Finding the biaxial strain in the (001) plane that gives HfTi3O8 (Pm) a chosen minimum direct gap

The question is which biaxial strain in the (001) plane brings the minimum direct gap of HfTi3O8 (Pm) to 3.15 eV, within 0.02 eV. Runs with RPBE in GPAW are used to find it. The structures were not relaxed at the level used here. They were relaxed beforehand with PBEsol. Runs could be carried out at -2, -1, 0, +1 and +2 % and at no other setting.

Starting at 0 %, the calculation returns 3.26 eV. The result lies above the target. To find the direction, a second run follows at −1 %, giving 3.33 eV.

Following a straight line through the two latest results, the target should lie near +1.6 %. The run is made at +2 % and yields 3.02 eV. Drawing a straight line through the last two points places the target near +0.7 %. At +1 %, the nearest setting, the result is 3.15 eV. This value is within the tolerance. The search ends after four runs.